We look for the pressure that brings the lattice parameter b of TiWO4 (Pmn2_1) to 9.4453 Å, within 0.0100 Å, using vdW-DF-cx calculations in SIESTA. We can compute the crystal only at 0, 2, 4, 6 and 8 GPa.

A first calculation at 0 GPa yields 9.5333 Å. So far the result is too high, and physics points the way: pressure usually shortens the lattice parameters. The search therefore tries 4 GPa and obtains 9.4836 Å.

Fitting a straight line to the last two runs, we expect the target at about 7.1 GPa. The run at 8 GPa, the nearest setting, returns 9.2804 Å. Since the runs at 4 GPa and 8 GPa bracket the target, the next one goes to 6 GPa, which yields 9.4494 Å. This one is within the tolerance, and the search finishes.